Calculations with AM05, run in VASP, were set up to find the biaxial strain in the (111) plane at which the volume per atom of SiC (zinc blende) reached 10.33 Å³, give or take 0.03 Å³. Only a fixed set of settings was available for the simulations: -1, 0, +1 and +2 %.

Starting at +2 %, the calculation returned 10.70 Å³.
The value so far was too high. Since stretching a crystal usually gives it more volume, the next run used 0 %, which gave 10.33 Å³.
This matched 10.33 Å³ closely enough, and the search was complete.